Which of 12 crystals that contain antimony has a shear modulus of 71.03 GPa, within 2.00 GPa? To find out, the shear modulus is calculated with MACE-MPA-0 in MACE for one candidate at a time.

The table that follows lists the mean nearest-neighbour distance of each candidate, taken from earlier calculations.

```
candidate           mean nearest-neighbour distance (Å)
B6SbAsP4 (C222)                                   2.011
Al4BiSbAs2 (R3m)                                  2.541
Al2InBSb2P2 (Pmm2)                                2.343
BaSrSb2O6 (Cm)                                    2.174
Ga8SbAsP6 (Cm)                                    2.402
InAlSb2 (P3m1)                                    2.728
Sn8Sb4Br3Cl (R-3m)                                3.115
Al2In2SbP3 (Pm)                                   2.484
Ba2VSbO6 (P4/mmm)                                 2.187
GaIn3Sb4 (Amm2)                                   2.778
Rb2Ca2SbAs (P4mm)                                 3.231
AlGa3Sb3As (P3m1)                                 2.609
```

Earlier results for crystals that contain antimony show that those with a larger mean nearest-neighbour distance mostly have a lower shear modulus. This trend guides the choice of candidates.

Calculated first, GaIn3Sb4 has a shear modulus of 18.94 GPa.

With the last value too low, BaSrSb2O6 is taken next, as its mean nearest-neighbour distance (2.174 Å) is smaller. The calculation yields 35.98 GPa.

Below the target as it is, this result calls for a crystal with a smaller mean nearest-neighbour distance. The choice falls on B6SbAsP4, with 2.011 Å, which gives 71.76 GPa.

The crystal sought is therefore this one, found within the tolerance of the target after three runs.